# Search for a target maximum zone-centre phonon frequency without LO shift among crystals of space group P31m

I was looking for one among 11 crystals of space group P31m with a maximum zone-centre phonon frequency without LO shift of 369 cm⁻¹, to within 20 cm⁻¹. Each candidate was calculated in turn in the unnamed code using r2SCAN.

I started from the mean nearest-neighbour distance values that earlier calculations had produced for the candidates:

```
candidate    mean nearest-neighbour distance (Å)
Ga6AsN5                                    1.993
Na6S5O                                     2.264
AlGa2In3N6                                 1.967
Si6GeC5                                    1.938
Cs4Au6S5                                   2.647
Si3Ge6SnPb2                                2.516
ScAl2In3N6                                 1.984
Sc3AlIn2N6                                 2.022
Al5InN6                                    1.905
Al5InAs6                                   2.469
AlGa5N6                                    1.921
```

Among crystals of space group P31m, earlier results showed mean nearest-neighbour distance and maximum zone-centre phonon frequency without LO shift mostly moving in opposite directions: a larger mean nearest-neighbour distance usually meant a lower maximum zone-centre phonon frequency without LO shift. This guided the choice. First I calculated Al5InN6. Its maximum zone-centre phonon frequency without LO shift was 775 cm⁻¹. Too high, so I moved to a larger mean nearest-neighbour distance and tried Si3Ge6SnPb2, whose mean nearest-neighbour distance is 2.516 Å. The result was 347 cm⁻¹. A straight line through the last two results put the target at a mean nearest-neighbour distance of about 2.485 Å. Of the crystals left, Al5InAs6 came nearest (2.469 Å), and it gave 362 cm⁻¹. Since that was close enough to 369 cm⁻¹, this crystal was the one sought.